Determination of the strain along [010] under uniaxial stress that sets the transverse strain of SiGe2SnO8 (Cmmm)

To find the strain along [010] under uniaxial stress giving SiGe2SnO8 (Cmmm) a transverse strain of -0.14 % (tolerance 0.02 %), a series of PBEsol calculations was run in VASP 6.6.1. Settings other than -1.6, -0.8, +0.8 and +1.6 % cannot be run.

A first calculation at -0.8 % yields 0.08 %. The last value is too high. Because a crystal that is stretched in one direction usually shrinks across it, the search moves to +0.8 %. The result there is -0.07 %.

A linear estimate from the last two points puts the target near +1.55 %. The run at +1.6 %, the closest available setting, gives -0.14 %. This is within the tolerance, and the search ends.